This entry searches 12 crystals of three elements for a minimum direct gap of 1.321 eV within 0.060 eV, calculating one candidate at a time by rVV10 in the unnamed plane-wave code.

From earlier calculations, the candidates have the volumes per atom shown here.

```
candidate,structure,volume per atom (Å³)
GeSb2S4,R3m,24.3
SrSnO2,Cmc2_1,17.5
MoTe4Br,P-1,31.2
H3SeC4,P2_1/c,12.0
CdSnO2,Cmc2_1,15.9
ZnPb2H6,P2_1/c,15.2
CaCdO2,P4/mmm,13.8
ZnSn3O4,P4mm,18.1
H8SeC13,P2/c,10.6
Hf2SeS3,P3m1,23.5
ZnSi2H6,P2_1/c,13.2
W3MoO8,P-6m2,11.7
```

The choice is guided by a trend seen earlier for crystals of three elements. Where the volume per atom is larger, the minimum direct gap is mostly smaller.

I start with ZnSi2H6 and obtain 2.740 eV.

That is too high, so I turn to a crystal with a larger volume per atom: GeSb2S4, whose volume per atom is 24.3 Å³. It gives 0.233 eV.

From the last two results, a straight line points to a volume per atom of about 19.5 Å³. I take ZnSn3O4, whose volume per atom of 18.1 Å³ is the closest remaining, and get 1.630 eV.

The value exceeds the target. Next comes Hf2SeS3, with a larger volume per atom of 23.5 Å³, and it gives 1.344 eV.

This is the crystal I was looking for.